### Matching a wanted longitudinal speed of sound within crystals of four elements

Which of 14 crystals of four elements has a longitudinal speed of sound of 6.29 km/s, within 0.20 km/s? We calculate the longitudinal speed of sound one candidate at a time with PET-MAD-S 1.6 in UPET 0.3.1. The mean atomic masses of the candidates, known in advance, are:

| candidate | mean atomic mass (u) |
|---|---|
| SrPd2AsP (I4mm) | 81.27 |
| Nb6Si2CN3 (Amm2) | 55.64 |
| NaLiGa2Te4 (I-4) | 84.97 |
| Ba2TaInO6 (P4/mmm) | 66.64 |
| Ba4CdHgSn2 (R-3m) | 137.47 |
| InCuSeS (P-4) | 72.35 |
| Al4Cu4Se7S (Imm2) | 59.19 |
| Si3Ge2SnC2 (P3m1) | 46.53 |
| Al2InBi2As (Cm) | 110.28 |
| V2GaInO8 (P-1) | 34.53 |
| Cs2PtCl5F (I4mm) | 73.02 |
| Cs4LiAgBi2 (Amm2) | 133.05 |
| Hf2V2CN3 (C2/m) | 64.11 |
| Pd4Sb4Te3Se (R3) | 114.54 |

Candidates are chosen using a trend seen in earlier results for crystals of four elements. Those with a higher mean atomic mass mostly show a lower longitudinal speed of sound.

First, Cs4LiAgBi2: the result is 1.98 km/s. To raise the value, the next candidate has a lower mean atomic mass. This is Si3Ge2SnC2 at 46.53 u, giving 6.32 km/s. This is within the tolerance, so this crystal is the one sought.